At which biaxial strain in the plane normal to [001] does the volume per atom of HfN (rock salt) come to 10.83 Å³, within 0.04 Å³? Calculations with PBEsol in the unnamed plane-wave code answer the question. A run is possible at -3.87, -3, -1.11 and 0 %, and at no setting in between or beyond.

At 0 %, the first calculation yields 11.40 Å³.
Because the value is too high and stretching a crystal usually gives it more volume, the search chooses −1.11 % next. That run returns 11.20 Å³.
Drawing a straight line through the last two results, we expect the target at about −3.16 %. The run at −3 %, the nearest option, yields 10.85 Å³.
The target, 10.83 Å³, is reached within the tolerance, and the search stops.